We search among 12 crystals of space group P3m1 that contain antimony for one with an elastic constant C33 of 129.6 GPa within 2.0 GPa, computing one candidate at a time with PET-MAD-S 1.6 in UPET 0.3.1. Before the search starts, we list the mean nearest-neighbour distance of each candidate from earlier calculations.

| candidate | mean nearest-neighbour distance (Å) |
|---|---|
| Al3Sb2As | 2.57 |
| In8Sb3As2P3 | 2.64 |
| Ga2InSb3 | 2.68 |
| Al2InBSb4 | 2.56 |
| Al8Sb3As2P3 | 2.47 |
| Al3In3Sb4As2 | 2.62 |
| AlGaIn4Sb6 | 2.74 |
| Ga8Sb3As2P3 | 2.45 |
| Ga2In2SbAsP2 | 2.50 |
| Pb2SbBr | 3.13 |
| GaIn5SbAs5 | 2.61 |
| B8Sb3As2P3 | 2.06 |

Among crystals of space group P3m1 that contain antimony, a larger mean nearest-neighbour distance has mostly gone together with a lower elastic constant C33 in earlier results, and the search makes use of this.

Candidate one is GaIn5SbAs5, which yields 112.4 GPa. Too low. Next comes Al2InBSb4, with a smaller mean nearest-neighbour distance of 2.56 Å. We obtain 128.9 GPa. That is within the tolerance, so the search has found its crystal.